Finding a wanted substitution energy among arsenic-doped crystals that contain selenium

Among 10 arsenic-doped crystals that contain selenium, one with a substitution energy of 0.452 eV is sought. The tolerance is 0.080 eV. Candidates are calculated one after the other with r2SCAN in VASP.

For each candidate, the change in volume per atom is known from previous calculations. The table collects these values.

```
candidate,crystal structure,defect,change in volume (%)
HgSe,zinc blende,"As-doped, cell of 32 atoms",-0.5
Hg3Te2Se,I-4m2,"As-doped, cell of 30 atoms",-0.6
Sn2SeO3,R-3m,"As-doped, cell of 24 atoms",1.1
Zn6TeSe3S2,P3m1,"As-doped, cell of 36 atoms",-0.2
GeSn2Te2Se,P3m1,"As-doped, cell of 24 atoms",-2.8
Zn3SeS2,P3m1,"As-doped, cell of 24 atoms",-0.2
Be3CdSeS3,P3m1,"As-doped, cell of 32 atoms",0.4
Ge4Te3Se,Cm,"As-doped, cell of 24 atoms",-3.1
Pb3Se2S,I4/mmm,"As-doped, cell of 30 atoms",-0.9
MgSe,rock salt,"As-doped, cell of 32 atoms",0.2
```

Among arsenic-doped crystals that contain selenium, a larger change in volume per atom mostly goes with a higher substitution energy. Earlier results show this. The choice of candidate follows from it.

The first candidate is As-doped MgSe. Its substitution energy comes out at 2.891 eV.

Too high. The next pick is As-doped Ge4Te3Se, whose change in volume per atom is smaller, at −3.1 %. The result is 0.459 eV.

This crystal is the one sought. The search ends.